## Ti3Bi4O12 (C2/m): adjusting pressure to reach a given lattice parameter a

For Ti3Bi4O12 (C2/m) I look for the pressure that brings the lattice parameter a to 5.42 Å within 0.01 Å. The runs are PET-MAD-S 1.6 calculations done in UPET. Calculations can be done at 0, 4, 8 and 12 GPa and at no other settings.

A first calculation at 0 GPa yields 5.48 Å. With the value too high at this point, I use the fact that pressure usually shortens the lattice parameters. Accordingly I run 4 GPa next, which gives 5.42 Å. This is within the tolerance, so I stop here.